The aim is a density of states near the Fermi level of 1.02 states/eV per atom (within 0.03 states/eV per atom) among 10 crystals that contain niobium. PBEsol+SOC calculations in VASP treat one candidate at a time. Geometry relaxation had been carried out with r2SCAN before these calculations. For every candidate, mean atomic mass is known in advance:

```
candidate  structure  mean atomic mass (u)
TiNbAl6         Cmmm                 37.83
NbCo4Mo         C2/m                 70.76
NbAlRhW         P4mm                101.66
HfTi2NbN4     P4/mmm                 52.89
TiNbC2        P4/mmm                 41.20
NbPtRu2       P4/mmm                122.53
HfNbC2        P4/mmm                 73.85
ZrNbC2        P4/mmm                 52.04
NbMo            Imm2                 94.43
NbPtMo2       P4/mmm                119.97
```

Earlier results for crystals that contain niobium indicate that those with a higher mean atomic mass mostly have a higher density of states near the Fermi level, which is used to guide the search. For ZrNbC2, the first candidate, the calculated density of states near the Fermi level is 0.32 states/eV per atom. Next is NbPtMo2, whose mean atomic mass of 119.97 u is higher. Its result is 1.03 states/eV per atom. This identifies the crystal sought, which concludes the search.